## Matching a wanted formation energy within crystals that contain cadmium

We search 12 crystals that contain cadmium for a formation energy of -0.59 eV/atom, within 0.07 eV/atom. Each candidate is calculated in turn with PBE in Quantum ESPRESSO 7.5.

The known mean atomic mass of the candidates is as follows.

| candidate | structure | mean atomic mass (u) |
|---|---|---|
| MgZn3CdO5 | R3m | 41.28 |
| Cd2Ni6HgPb3 | P-6m2 | 116.60 |
| Mg3Zn2CdO6 | P3m1 | 34.34 |
| MnCd | CsCl type | 83.67 |
| CdSeO4 | Cmcm | 42.56 |
| Ti2CdPb | I4/mmm | 103.84 |
| Cd4B3SbO10 | Cm | 42.43 |
| Cd3Br4F2 | I4/mmm | 77.20 |
| Sr2Cd5Pt5 | P-6m2 | 142.72 |
| Cs2CdCl4 | I4/mmm | 74.29 |
| K2CdAu4S4 | Ibam | 100.61 |
| Zn3CdO4 | Cm | 46.57 |

Earlier results for crystals that contain cadmium show that those with a higher mean atomic mass mostly have a higher formation energy. This guides the choice of candidate.

We start with Mg3Zn2CdO6. The calculated formation energy is -1.93 eV/atom.

The value falls short of the target. A higher mean atomic mass is called for. K2CdAu4S4 has 100.61 u and gives -0.59 eV/atom.

This is the crystal that was sought.